We want to find, among 10 crystals that contain silver, a crystal with a formation energy of -0.281 eV/atom, allowing 0.040 eV/atom either way. The formation energy is calculated one candidate after another with PBE in CP2K 2026.2. We begin with the mean atomic mass, already known for each candidate and collected in the table.

| candidate | mean atomic mass (u) |
|---|---|
| Ag3Ir (Pnnm) | 129.0 |
| K3CrAgSeO8 (P3m1) | 34.6 |
| Al8Cu2AgPt (C222) | 53.8 |
| GaAgTe2 (I-42d) | 108.2 |
| Ag3PO4 (C2/c) | 52.3 |
| Cu2Ag2SO (Cmm2) | 65.1 |
| AgAu2 (Cmcm) | 167.3 |
| Ca2InAg (Amm2) | 75.7 |
| AlCuAg2 (I-4m2) | 76.6 |
| Ag3Au3Sn2 (R3m) | 144.0 |

The search is guided by a trend seen in earlier results for crystals that contain silver. In these, the ones with a higher mean atomic mass mostly have a higher formation energy as well.

The search opens with Ag3Ir, whose formation energy is 0.317 eV/atom. The value lies above the target, so the next candidate should have a lower mean atomic mass. We take AlCuAg2, with 76.6 u, and obtain -0.040 eV/atom. Joining the last two results by a straight line, we expect the target near a mean atomic mass of 41.2 u. The closest remaining candidate is K3CrAgSeO8, at 34.6 u, which yields -1.421 eV/atom. The straight line through the two latest results meets the target at a mean atomic mass of about 69.3 u. Among the remaining crystals Cu2Ag2SO, with 65.1 u, is closest, and its result is -0.188 eV/atom. From a linear estimate through the last two results, the target should lie at a mean atomic mass near 62.8 u. Of the candidates still open, Al8Cu2AgPt at 53.8 u is nearest. It gives -0.257 eV/atom. The result meets the condition, so this is the crystal sought, found after five runs.